At which biaxial strain in the (001) plane does FeCo (CsCl type) attain a Fermi velocity of 3.79 ×10⁵ m/s, to within 0.01 ×10⁵ m/s? This was determined from PBE calculations performed with FLEUR. Structural relaxation had been carried out beforehand using PBEsol. Calculations are available only at the following settings: -3, -2, -1 and 0 %.

The first run, at 0 %, gives 3.87 ×10⁵ m/s.

A value above the target at the limiting setting restricted the search to the settings on the opposite side. Accordingly, −1 % was chosen for the second run, and it gave 3.84 ×10⁵ m/s.

The straight line through the last two points meets the target at roughly −2.7 %. We therefore ran −3 %, the nearest available setting, and obtained 3.73 ×10⁵ m/s.

A straight line through the last two runs reaches the target at about −1.9 %. The nearest available setting, −2 %, gives 3.78 ×10⁵ m/s.

The tolerance is thus satisfied, and the search terminates after four runs.

The table below summarizes all runs described above, in chronological order.

| strain (%) | mean Fermi velocity (×10⁵ m/s) |
|---|---|
| 0 | 3.87 |
| −1 | 3.84 |
| −3 | 3.73 |
| −2 | 3.78 |